# Ge3N4 (P31c): pressure required for a given lattice parameter a

We look for the pressure at which Ge3N4 (P31c) has a lattice parameter a of 7.986 Å, within 0.010 Å. The runs use r2SCAN+D3(BJ) in the unnamed plane-wave code. Only the following settings are available for calculation: 0, 4, 8 and 16 GPa.

A first calculation at 0 GPa returns 8.194 Å. The value so far is too high. Since pressure usually shortens the lattice parameters, the next run uses 8 GPa. It gives 8.083 Å. A line through the last two points meets the target at about 15.0 GPa. The run at 16 GPa, the nearest setting, yields 7.986 Å. The deviation from the target 7.986 Å is within the tolerance. The search ends here.